At which biaxial strain in the (10-10) plane does the in-plane stress of AlN (wurtzite) reach -1.814 GPa, within 0.300 GPa? I answer this with MACE-MPA-0 calculations in MACE. I can only run the calculations at -1, -0.5, +0.5 and +1 %, so the answer must be picked from these settings.

My first run, at +0.5 %, gives 1.653 GPa. With the value too high, I look at what we know: more stretching needs more tensile stress. This points me to -1 %, and that run gives -3.328 GPa. Drawing a straight line through the last two results, I expect the target near -0.54 %. I run the closest available setting, -0.5 %, and get -1.663 GPa. The result lies within the tolerance, so I am done after three runs.